# Bulk modulus of YNiSb (half-Heusler) as a function of share of Ni replaced by Pt

The aim is to find the share of Ni replaced by Pt at which YNiSb (half-Heusler) has a bulk modulus of 105.20 GPa, within 0.50 GPa. Method: r2SCAN+rVV10 in the unnamed code. The available settings are 0, 25, 50, 75 and 100 %, and no others can be run.

First run: 25 %, result 103.25 GPa. That is too low, and one run does not show which way to go. A second run at 0 % gives 101.31 GPa. By a straight line through the last two points, the target lies at about 50 %. 50 % is the nearest setting and gives 105.40 GPa. The result lies within the tolerance, so no further run is needed.